The question was which of these 12 crystals that contain nitrogen reaches an effective electron mass of 0.64 mₑ, give or take 0.02 mₑ. I worked through them one by one with WC in GPAW. The crystal structures I started from were relaxed with PBEsol.

For each candidate, the minimum direct gap is known from calculations done before:

| candidate | minimum direct gap (eV) |
|---|---|
| Ga3AlN4 (P3m1) | 2.39 |
| SiGeSnN4 (Cm) | 1.09 |
| NaN3 (R-3m) | 4.44 |
| YGaN2 (P-4m2) | 1.74 |
| MgBe2N2 (P-3m1) | 5.07 |
| Al2GaP2N (I-4m2) | 0.39 |
| ZnBe2N2 (P-3m1) | 3.57 |
| Si2N2O (Cmc2_1) | 5.01 |
| ScGaN2 (P3m1) | 2.28 |
| ScInN2 (P-3m1) | 1.09 |
| CaBe2N2 (P-3m1) | 2.85 |
| AlN (wurtzite) | 4.13 |

I chose with one rule in mind: for crystals that contain nitrogen, earlier results show the minimum direct gap and the effective electron mass mostly rise together, so a larger minimum direct gap points to a larger effective electron mass. I started with SiGeSnN4, whose effective electron mass came out at 0.28 mₑ. Too low. Next I took CaBe2N2, whose minimum direct gap is larger (2.85 eV), and got 0.64 mₑ. That makes this the crystal I was after, matching 0.64 mₑ closely enough.